This section reports on a search among 13 crystals that contain bismuth for one with a band gap of 4.0 eV, with a tolerance of 0.2 eV. Each candidate is calculated in turn with HSE06 in VASP 6.6.1. Prior to these calculations, the crystal structures had been relaxed with PBE.

The search can draw on the mean atomic mass, which is known for each candidate and listed below.

| candidate | structure | mean atomic mass (u) |
|---|---|---|
| CsK3Ag2BiSb | Pm | 99.6 |
| InGeBiTe4 | P2 | 129.5 |
| Ga3BiP2 | I-4m2 | 80.0 |
| GePbBi2 | P3m1 | 174.4 |
| Bi3Sb5 | R3m | 154.5 |
| NaTi2BiO6 | C2/m | 42.4 |
| BeBi3PS4 | P-43m | 88.4 |
| Ga2InBiAs2 | P3m1 | 102.2 |
| CuBiH4 | Cmmm | 46.1 |
| Sc2BiN3 | Immm | 56.8 |
| NbBiO4 | Pnna | 61.0 |
| Y2NbBiO7 | Imma | 53.8 |
| Ga3BiAs2 | I-4m2 | 94.7 |

Earlier results for crystals that contain bismuth show that those with a higher mean atomic mass mostly have a smaller band gap, and this guides the choice of candidates.

1. The search started from CsK3Ag2BiSb, for which the calculated band gap is 1.4 eV.
2. The last result is too low, so a crystal with a lower mean atomic mass was taken next: CuBiH4, with a mean atomic mass of 46.1 u. It gave 0.0 eV.
3. The result for CuBiH4 moved away from the target, contrary to the rule of thumb, which indicates that mean atomic mass is not the only factor. The search continues. Since the value falls short of the target, the next candidate was chosen with a lower mean atomic mass. This is NaTi2BiO6, at 42.4 u, and the result was 4.1 eV.

This identifies the crystal sought, and no further candidates need to be examined.